We looked for the biaxial strain in the (001) plane at which the density of IrO2 (rutile) comes to 11.998 g/cm³, give or take 0.020 g/cm³. All runs were done with PBEsol in Quantum ESPRESSO. We only have calculations at -2.25, -1.5, -0.75 and 0 %, so those are the settings to choose from.

Starting at 0 %, we get 11.760 g/cm³.

The value so far is too low. Since stretching a crystal usually lowers its density, the next setting to try is -0.75 %, which gives 11.868 g/cm³.

A straight line through the last two runs reaches the target at about -1.65 %. The nearest available setting is -1.5 %, which gives 11.992 g/cm³.

That counts as a match for the target, and the search ends here after three runs.